At which strain along [001] under uniaxial stress does the volume per atom of ReW3S8 (Pmm2) reach 18.37 Å³, within 0.03 Å³? We answer this with calculations using r2SCAN+D3(BJ)-ATM in the unnamed plane-wave code. For this question, the set of allowed settings is fixed: -2.4, -1.2, 0, +1.2 and +2.4 %.

We start at 0 %. The result is 18.14 Å³. The next run uses +1.2 % and gives 18.26 Å³. This choice follows from two facts: the value so far is too low, and stretching a crystal usually gives it more volume.

A linear estimate from the last two runs puts the target near +2.3 %. We use the closest available setting, +2.4 %. It gives 18.39 Å³. This is within the tolerance, so the search ends.